Ba2ZrTiO6 (P4/mmm): dependence of the volume per atom on strain along [100] under uniaxial stress

Target: a volume per atom of 13.43 Å³ (tolerance 0.01 Å³) for Ba2ZrTiO6 (P4/mmm), adjusted through the strain along [100] under uniaxial stress. Method: PBEsol, VASP. Within this data set, the setting takes the values -2, -1, 0, +1 and +2 % only.

The search starts at 0 %, with a result of 13.56 Å³.

The result is too high. The side of the next step is fixed by the fact that stretching a crystal usually gives it more volume, and the run at -1 % gave 13.49 Å³.

A linear estimate based on the last two runs gives about -1.9 %. Of the available settings, -2 % is closest. It yields 13.43 Å³.

With this result inside the tolerance, the search is complete. It required three runs.

The following table lists all runs in chronological order.

| strain (%) | volume per atom (Å³) |
|---|---|
| 0 | 13.56 |
| -1 | 13.49 |
| -2 | 13.43 |